Finding the pressure that gives ScGaN2 (P3m1) a chosen band gap

Using G0W0@PBE in VASP 6.6.1, we vary the pressure for ScGaN2 (P3m1) until its band gap comes to 3.27 eV, within 0.01 eV. All calculations start from structures relaxed with PBEsol. Only the settings 0, 1.5, 3 and 6 GPa are available for runs.

At 0 GPa, the first result is 3.10 eV. Since the first run already used a setting at the edge of the range and gave too low a value, only one direction is left. The run with 3 GPa gives 3.19 eV. A straight line through the two latest results hits the target at about 5.7 GPa. The closest setting is 6 GPa, with a result of 3.27 eV. The result lies within the tolerance, and the search is done after three runs.